We seek the pressure for which the Fermi velocity of Fe2NiSi (F-43m) equals 4.395 ×10⁵ m/s within 0.010 ×10⁵ m/s. The calculations are done with MS2 using GPAW. The atomic positions and cell shapes were taken from a prior PBEsol relaxation. Runs were possible only at the settings 0, 5, 10, 15 and 20 GPa.

We begin at 0 GPa. The result is 4.430 ×10⁵ m/s.

Since the first setting lies at one end of the range, a result that is too high leaves only one side open. The search moves to 5 GPa. This run gives 4.375 ×10⁵ m/s.

The settings 0 GPa and 5 GPa are neighbours, and their results bracket the target of 4.395 ×10⁵ m/s. Both results miss the tolerance. The closest result, 4.375 ×10⁵ m/s, comes from 5 GPa. Interpolating linearly between the two gives an estimate of about 3.2 GPa.